At which pressure does ZrGeO4 (Cmmm) have a minimum optical phonon frequency of 123 cm⁻¹, to within 1 cm⁻¹? We address this with PBEsol calculations in VASP 6.6.1. Only the settings 0, 1.5, 3, 4.5 and 6 GPa were available for the runs.

We begin at 1.5 GPa. The result is 117 cm⁻¹. This is too low. One run does not show which direction to go, so a second run is made at 4.5 GPa. It gives 104 cm⁻¹. By a linear estimate, the target lies at roughly 0.1 GPa. The run is made at 0 GPa, the nearest available setting. It returns 123 cm⁻¹. The result is within the tolerance. No further runs are needed.